The question addressed here is which pressure gives Na6GeS (P-6m2) a density of 2.024 g/cm³, to within 0.020 g/cm³. Runs are carried out with PBE in SIESTA. It should be borne in mind that the workflow permits runs at 0, 1, 2 and 4 GPa alone.

A first calculation at 0 GPa returns 1.921 g/cm³.

It is known that pressure raises the density. With the present value too low, the search therefore moves to 1 GPa, which returns 2.015 g/cm³.

That lies within tolerance of the target of 2.024 g/cm³, and the search stops after two runs.